At which biaxial strain in the (001) plane does the in-plane stress of ZrHf3O8 (P-4m2) reach 6.6 GPa, within 1.0 GPa? This is answered with PET-OMAD-S calculations in UPET 0.3.1. Only the following settings can be run: -2.4, -1.2, +1.2 and +2.4 %.

Starting at -1.2 %, the value comes out as -7.1 GPa. The value so far is too low. Since more stretching needs more tensile stress, the next setting should lie on the side that corrects this, so the next run uses +1.2 %. It gives 6.5 GPa. The result falls within the tolerance. No further runs are needed.